# Volume per atom of Sb2TeSe2 (R-3m) as a function of biaxial strain in the (0001) plane

Task: find the biaxial strain in the (0001) plane that brings the volume per atom of Sb2TeSe2 (R-3m) to 30.19 Å³ (tolerance 0.03 Å³). Method: PBE+D3, program: SIESTA. Runs can be carried out at 0, +1, +2 and +3 % and at no other setting.

First run: 0 %, result 29.53 Å³. The value so far is too low. Since stretching a crystal usually gives it more volume, the next run uses +2 %. It gives 30.00 Å³.

A line through the last two points meets the target at about +2.8 %. The run at +3 %, the nearest setting, yields 30.20 Å³. The deviation from the target 30.19 Å³ is within the tolerance. The search ends here.